Among 15 crystals that contain hafnium, a crystal with a formation energy of -2.4305 eV/atom, within 0.1000 eV/atom, was sought. Candidates were calculated one after another with SevenNet-l3i5 in SevenNet 0.13.0. Earlier calculations had already given the mean nearest-neighbour distance of every candidate. These values were as follows.

| candidate | mean nearest-neighbour distance (Å) |
|---|---|
| HfTiSn2O6 (Pmm2) | 2.011 |
| ZrHfTiN3 (P3m1) | 2.210 |
| Zr2Hf2C3N (R-3m) | 2.297 |
| HfVMo2 (P2/m) | 2.675 |
| HfV2CN2 (P3m1) | 2.120 |
| Hf2NbAlO8 (I-4) | 1.909 |
| HfNb2N3 (C2/m) | 2.200 |
| ZrHfPb2O6 (Amm2) | 2.115 |
| Hf2AlC3 (P-3m1) | 2.265 |
| HfSi7C8 (P3m1) | 1.911 |
| HfV2C3 (P-3m1) | 2.138 |
| ZrHf2SnO8 (Cm) | 2.070 |
| HfSiSn2O8 (P2/m) | 1.961 |
| Na2HfZnO4 (C2/m) | 2.187 |
| Hf5CN4 (R-3m) | 2.264 |

Since earlier results for crystals that contain hafnium had mostly paired a larger mean nearest-neighbour distance with a higher formation energy, this relation was used to pick the next candidate.

Calculation began with Hf2NbAlO8, whose formation energy came out at -3.1010 eV/atom. The result fell short of the target, and HfTiSn2O6, whose mean nearest-neighbour distance was 2.011 Å, was chosen for its larger mean nearest-neighbour distance. It gave -2.3809 eV/atom. With this result, the crystal that had been sought was found after two runs.